The task was to set the strain along [110] under uniaxial stress so that Hg2ICl (I4mm) had a density of 7.180 g/cm³, within 0.009 g/cm³. Calculations with r2SCAN+D3(BJ) in VASP 6.6.1 answered it. Runs were possible only at 0, +1, +2 and +3 %.

The search began at +1 %, which gave 7.247 g/cm³. Stretching a crystal usually lowers its density. The value so far was too high, so this fixed the side to search. We ran +2 % and obtained 7.184 g/cm³. This was within the tolerance. The search stopped.